## Searching crystals that contain selenium for a wanted volume per atom

Let's search 8 crystals that contain selenium for one whose volume per atom comes to 28.611 Å³, within 0.200 Å³, calculating one candidate at a time with PET-MAD-S 1.6+D3(BJ) in UPET.

Each candidate comes with a known mean atomic mass:

| candidate | mean atomic mass (u) |
|---|---|
| In2Sb2SeS (Pm) | 97.4 |
| Hg4Se3S (Cm) | 133.9 |
| Zn3Te2Se (I-4m2) | 88.4 |
| ZnHgTeSe (R3m) | 118.1 |
| Cd3HgSeS3 (Pm) | 89.1 |
| Cd3Pb2SeS4 (Imm2) | 95.9 |
| In3SbSe4S2 (Cm) | 84.6 |
| Zn4Se3S (Pm) | 66.3 |

Here is what guides the choice: among crystals that contain selenium, a higher mean atomic mass mostly goes with a larger volume per atom, going by earlier results.

Starting with In2Sb2SeS, we get a volume per atom of 31.387 Å³.

That is too high, so a crystal with a lower mean atomic mass comes next: In3SbSe4S2, with a mean atomic mass of 84.6 u. It gives 25.303 Å³.

A linear estimate from the last two results suggests a mean atomic mass of roughly 91.6 u. The nearest remaining candidate is Cd3HgSeS3, with 89.1 u, and it gives 25.992 Å³.

This undershoots. The search turns to Cd3Pb2SeS4, whose mean atomic mass is higher at 95.9 u. The result is 29.315 Å³.

So this is where the search ends up after four runs. From the results so far and the rule we used to steer it, the crystal we want should have a mean atomic mass between 89.1 u and 95.9 u, with 28.611 Å³ as the goal. None of the candidates we haven't tried yet falls inside that range. The closest result was for Cd3Pb2SeS4, at 29.315 Å³.